Which of 13 films that contain bismuth has an ionisation energy of 5.748 eV, within 0.200 eV? The ionisation energy is calculated with r2SCAN in VASP 6.6.1, one candidate at a time. From earlier calculations, the candidates have the following band gaps:

| candidate | crystal structure | film | band gap (eV) |
|---|---|---|---|
| KMgBi(100) | P4/nmm | 7.3 Å | 0.7 |
| BiPO4(001) | Cmcm | 14.4 Å | 4.4 |
| Al3GaBiAs3(11-20) | R3m | 8.3 Å | 1.1 |
| KBiS2(10-10) | R-3m | 7.2 Å | 0.3 |
| Bi2SeO2(101) | I4/mmm | 7.4 Å | 2.2 |
| Cd2Ag3BiO6(010) | C2/m | 10.1 Å | 0.2 |
| NbBiO4(110) | Cmc2_1 | 3.8 Å | 3.4 |
| NaBiF4(11-20) | R-3m | 6.0 Å | 4.2 |
| CaZnBiF(100) | P4/nmm | 4.2 Å | 0.4 |
| SrBiIO2(100) | Cmcm | 8.8 Å | 1.4 |
| BiAsSe(110) | Pnma | 5.2 Å | 1.2 |
| BaAgBi(11-20) | P6_3/mmc | 4.9 Å | 1.0 |
| CsNa2Bi(110) | Heusler | 11.5 Å | 0.4 |

In earlier results for films that contain bismuth, those with a larger band gap mostly have a higher ionisation energy. The choice of candidate follows this trend.

First calculated is Al3GaBiAs3(11-20): 5.049 eV.

The value falls short of the target, which points to a larger band gap. SrBiIO2(100), with 1.4 eV, gives 5.746 eV.

With this result, the crystal sought is found after two runs.